At which biaxial strain in the (100) plane does the band gap of Mg2PN3 (Cmc2_1) come to 4.26 eV, within 0.03 eV? To answer this, SCAN calculations are run in VASP at several settings. The calculations start from structures that were relaxed earlier with HSE06. Runs are available only at the following settings: -2.4, -1.2, 0, +1.2 and +2.4 %.

The starting point is 0 %, and the result there is 4.31 eV. The value is too high. Since one run alone does not tell which direction lowers it, a second run follows at -2.4 %, giving 4.51 eV.

Since the value moved further from the target, the direction is reversed and the next run is at +1.2 %. The result is 4.18 eV. The search ends without a setting inside the tolerance. Between 0 % and +1.2 %, two adjacent settings, the result passes through 4.26 eV, yet neither run is close enough. The nearer one is 0 %, giving 4.31 eV, and a linear estimate puts the target at roughly +0.5 %.